Which biaxial strain in the (001) plane gives GaAs (zinc blende) the wanted in-plane stress

To find the biaxial strain in the (001) plane that gives GaAs (zinc blende) an in-plane stress of 2.02 GPa within 0.20 GPa, I ran PBE calculations in VASP. Runs are possible only at -2, -1, +1 and +2 %.

The first run, at -2 %, gives -2.29 GPa. The value so far is too low. Since more stretching needs more tensile stress, the next run was -1 %, which gave -1.10 GPa. The linear estimate from the last two runs is about +1.6 %. The closest setting available is +2 %, giving 1.91 GPa. That is within the tolerance of the target, so the search ends here.

The table lists every run from the steps above, in order.

| strain (%) | in-plane stress (GPa) |
|---|---|
| -2 | -2.29 |
| -1 | -1.10 |
| 2 | 1.91 |